Among 9 crystals of space group Pmmm, we seek one whose Debye temperature equals 238 K within 20 K. The Debye temperature is computed with PBEsol in Quantum ESPRESSO 7.5, for a single candidate per run.

The table below lists the volume per atom of each candidate, known from earlier calculations.

```json
[
  {"candidate": "TiSiO4", "volume per atom (Å³)": 9.2},
  {"candidate": "MgScB4", "volume per atom (Å³)": 9.6},
  {"candidate": "KNaTaNbO6", "volume per atom (Å³)": 12.4},
  {"candidate": "HfAlB4", "volume per atom (Å³)": 9.1},
  {"candidate": "Sn4TeSe2S", "volume per atom (Å³)": 26.7},
  {"candidate": "YZrB4", "volume per atom (Å³)": 10.9},
  {"candidate": "Sc2AlInN4", "volume per atom (Å³)": 10.9},
  {"candidate": "ZrHf2SnO8", "volume per atom (Å³)": 12.4},
  {"candidate": "TiVGe2", "volume per atom (Å³)": 14.7}
]
```

For crystals of space group Pmmm, earlier results indicate that the Debye temperature is mostly lower when the volume per atom is larger. The next candidate is chosen with this in mind. For MgScB4, the first candidate, the Debye temperature is 1100 K. That is too high, so a crystal with a larger volume per atom is next: Sn4TeSe2S, with a volume per atom of 26.7 Å³. It gives 228 K. That meets the target of 238 K, so the search stops with this crystal.